This page records a search for the volume per atom that brings the pressure of AlP (zinc blende) to -1.2 GPa (tolerance 0.4 GPa), using RPBE+D3(BJ) as implemented in VASP. The available settings are limited to 19.032, 19.437, 19.841, 20.246, 21.056 and 21.461 Å³.

A first calculation at 19.437 Å³ gives a value of -3.2 GPa.

The result up to this point is too low. Given that a smaller volume means a higher pressure, the setting 19.032 Å³ is taken next, and it gives -1.3 GPa. The tolerance is satisfied with this run, which concludes the search after two runs.